### Searching crystals that contain lithium for a target band gap

The aim is to find, among 12 crystals that contain lithium, one whose band gap is 2.4 eV to within 0.2 eV. Each candidate is calculated in turn with r2SCAN, using VASP 6.6.1.

The table below lists the mean atomic mass of each candidate, which is already known.

```json
[
  {"candidate": "Li2AlGaSe4 (I-4)", "mean atomic mass (u)": 53.3},
  {"candidate": "Na2Li4HgPb (P4/mmm)", "mean atomic mass (u)": 60.2},
  {"candidate": "LiHfTiBiO6 (F-43m)", "mean atomic mass (u)": 53.8},
  {"candidate": "LiBiSe2 (R-3m)", "mean atomic mass (u)": 93.5},
  {"candidate": "LiPt2 (cubic Laves)", "mean atomic mass (u)": 132.4},
  {"candidate": "Li6I3N (P-3m1)", "mean atomic mass (u)": 43.6},
  {"candidate": "LiIn2Pt (Heusler)", "mean atomic mass (u)": 107.9},
  {"candidate": "LiNbN2 (R-3m)", "mean atomic mass (u)": 32.0},
  {"candidate": "Li3Cu (Cu3Au type)", "mean atomic mass (u)": 21.1},
  {"candidate": "Li8ICl7 (Fm-3m)", "mean atomic mass (u)": 26.9},
  {"candidate": "Li8GeSnO8 (Amm2)", "mean atomic mass (u)": 20.8},
  {"candidate": "NaLiAu2Ge2 (Imm2)", "mean atomic mass (u)": 94.9}
]
```

Among crystals that contain lithium, a higher mean atomic mass has mostly gone with a smaller band gap in earlier results. We use that to guide the choice.

Our first calculation is for NaLiAu2Ge2 and gives 0.0 eV. That is too low, so a crystal with a lower mean atomic mass is next: Li6I3N, whose mean atomic mass is 43.6 u. It gives 2.5 eV. This is the crystal we were looking for, so the search stops here.